Electron affinity across films that contain indium: looking for a match

Target: an electron affinity of 4.48 eV, within 0.09 eV, among 13 films that contain indium. Calculations are r2SCAN+rVV10 in VASP, one candidate per run. Before these runs, the structures were relaxed with r2SCAN. Here is the band gap of each candidate, as known from earlier work:

| candidate | crystal structure | film | band gap (eV) |
|---|---|---|---|
| GaInS3(110) | C2/m | 11.0 Å | 0.479 |
| GaIn2Sb3(010) | Imm2 | 6.8 Å | 0.199 |
| In3As2P(100) | I-4m2 | 8.5 Å | 1.231 |
| InBP2(11-20) | R3m | 3.6 Å | 1.415 |
| Al2InSbAs2(100) | Imm2 | 10.5 Å | 0.857 |
| Ga2InSb3(100) | I-4m2 | 8.8 Å | 0.690 |
| InAs(10-10) | wurtzite | 11.2 Å | 0.854 |
| InTlTe2(101) | I4/mcm | 10.9 Å | 1.114 |
| KInS2(11-20) | R-3m | 7.9 Å | 2.919 |
| AlInAsP(100) | Pmn2_1 | 10.2 Å | 1.399 |
| In2O3(0001) | R-3c | 9.8 Å | 1.891 |
| YScInN3(010) | Imm2 | 4.7 Å | 1.721 |
| GaInAsN(11-20) | P3m1 | 7.5 Å | 0.808 |

For films that contain indium, earlier results suggest that when the band gap is larger, the electron affinity is mostly smaller. That guides my next pick. I started with YScInN3(010) and got 2.23 eV. Too low. I moved to GaIn2Sb3(010), whose band gap is smaller (0.199 eV), and got 4.50 eV. Close enough to 4.48 eV. This is the one.